**Tuning the mean nearest-neighbour distance of Cu (fcc) by strain along [111] under uniaxial stress**

This section asks which strain along [111] under uniaxial stress gives Cu (fcc) a mean nearest-neighbour distance of 2.5136 Å, within 0.0009 Å, and answers it with r2SCAN calculations in VASP. Calculations can be done at 0, +1, +2 and +3 % and at no other setting.

Starting at 0 %, the result is 2.5314 Å. A value that is too high at the outermost setting leaves a single direction open. The search therefore continues with +2 % and obtains 2.5184 Å.

By a linear estimate from the last two runs, the target lies at about +2.7 %. The next run is at +3 %, the nearest available setting, and gives 2.5132 Å. This agrees with 2.5136 Å to within the tolerance, and the search is complete.